### Finding the biaxial strain in the (100) plane at which IrRu3 (Imm2) reaches a target strain normal to the plane

Target: a strain normal to the plane of -0.75 % for IrRu3 (Imm2), within 0.09 %. Setting to vary: biaxial strain in the (100) plane. Each value is calculated with PBE in VASP 6.6.1. Only -1.6, -0.8, +0.8 and +1.6 % can be used as settings.

First run: +1.6 %. Result: -0.92 %.

We try +0.8 % next, because the value is too low and a crystal that is stretched in a plane usually gets thinner across it. The run gives -0.48 %.

No setting meets the target. +0.8 % and +1.6 % are neighbours, and -0.75 % lies between their results. Neither result is within the tolerance. The closest is +1.6 %, with -0.92 %. A straight line between the two results reaches -0.75 % at about +1.29 %.